Sought: the strain along [0001] under uniaxial stress that brings the volume per atom of In3NiPd (P3m1) to 18.525 Å³, within 0.010 Å³. Each run uses PBEsol in VASP 6.6.1. The choice is limited to -1.5, -0.75, 0, +0.75 and +1.5 %, since calculations are possible at these settings and at no others.

A first run at +1.5 % yields 18.648 Å³. It is known that stretching a crystal usually gives it more volume. Because the current value is too high, the next run used 0 % and obtained 18.519 Å³. The target is met at 0 %, with 18.519 Å³. That took two runs.